The pressure is sought at which Al4Sb2AsP (Pmm2) has a minimum direct gap of 0.55 eV, with a tolerance of 0.01 eV. Calculations with PBE in FLEUR MaX-R8.1 decide the question. Structures: relaxed with PBEsol prior to these calculations. Runs can be performed at 0, 2, 4 and 8 GPa, and at no other setting.

The search begins at 0 GPa, where the value obtained is 0.66 eV.

An extreme setting was used first and gave a value above the target. The search is thus confined to the settings on the opposite side, of which 4 GPa is taken next. It yields 0.62 eV.

The last step fell short of the target. A run further along, at 8 GPa, yields 0.55 eV.

The deviation from 0.55 eV is within the tolerance. The search is complete after three runs.